The question is at what biaxial strain in the (0001) plane the minimum direct gap of MoSe2 (P6_3/mmc) equals 1.32 eV, give or take 0.02 eV. Each run is a PBE calculation in Elk 10.4.9. All structures had been relaxed with PBE+D3(BJ) before these calculations. Calculations can be done at -1.5, 0, +1.5 and +3 % and at no other setting.

We start at -1.5 % and get 1.61 eV.

We started at the end of the range, and the result came out too high. That leaves settings on one side only. Next is 0 %, which gives 1.46 eV.

The last two runs, joined by a straight line, point to about +1.4 %. So the next run is at +1.5 %, the nearest setting available, and it gives 1.32 eV.

That is within the tolerance, so the search stops here.